The aim here is to find the share of Ti replaced by Zr at which the lattice parameter b of TiSiO4 (P2) comes to 5.35 Å, within 0.02 Å. Each step is a PBEsol calculation run in GPAW. Since calculations could be done at 0, 33.3, 66.7 and 100 % only, the question must be answered among these values.

The search opens with a run at 33.3 %, which gives 5.42 Å. This is too high, and a single run does not tell us which way to move, so a second run is made at 100 %. It gives 5.79 Å.

That moved us away from the target, so we go to the other side, to 0 %, and obtain 5.31 Å. So the search ends without a match. Between 0 % and 33.3 % the result passes through 5.35 Å, but neither setting lands within the tolerance. The nearer is 0 % (5.31 Å). Interpolating linearly, the target would be met at about 12 %.

Here, in the order they were made, are all the runs discussed above.

| share replaced (%) | b (Å) |
|---|---|
| 33.3 | 5.42 |
| 100 | 5.79 |
| 0 | 5.31 |